Searching crystals of space group Imm2 for a given minimum direct gap

Here 13 crystals of space group Imm2 are searched for a minimum direct gap of 3.9 eV, within 0.1 eV. r2SCAN runs in VASP take them one after another. The mean nearest-neighbour distance of every candidate is known from earlier calculations and listed below.

```json
[
  {"candidate": "ScGaCu2O4", "mean nearest-neighbour distance (Å)": 1.8910},
  {"candidate": "Cd2PbTe2Se", "mean nearest-neighbour distance (Å)": 2.8119},
  {"candidate": "Zn5SeS4", "mean nearest-neighbour distance (Å)": 2.3416},
  {"candidate": "Cd5TeSeS3", "mean nearest-neighbour distance (Å)": 2.6069},
  {"candidate": "Si3Sn2O10", "mean nearest-neighbour distance (Å)": 1.6790},
  {"candidate": "Zr2SiGeO8", "mean nearest-neighbour distance (Å)": 1.8563},
  {"candidate": "CsRbSiI5Br", "mean nearest-neighbour distance (Å)": 2.9225},
  {"candidate": "Ga3Sb2As5", "mean nearest-neighbour distance (Å)": 2.4872},
  {"candidate": "Mg2Hg3Te4Se", "mean nearest-neighbour distance (Å)": 2.7528},
  {"candidate": "Cu2SiSeS2", "mean nearest-neighbour distance (Å)": 2.2050},
  {"candidate": "MgCd2SeS2", "mean nearest-neighbour distance (Å)": 2.4971},
  {"candidate": "MgZn4O5", "mean nearest-neighbour distance (Å)": 1.9689},
  {"candidate": "B3As2N", "mean nearest-neighbour distance (Å)": 1.7627}
]
```

For crystals of space group Imm2, a larger mean nearest-neighbour distance has mostly come with a smaller minimum direct gap in earlier results, and the choice uses this.

1. Cd5TeSeS3 comes first, with a minimum direct gap of 0.9 eV.
2. To bring the value up, the next candidate has a smaller mean nearest-neighbour distance: B3As2N (1.7627 Å). It returns 0.9 eV.
3. Too low. A crystal with a smaller mean nearest-neighbour distance comes next: Si3Sn2O10, at 1.6790 Å. It gives 3.9 eV.

This is the crystal that was looked for.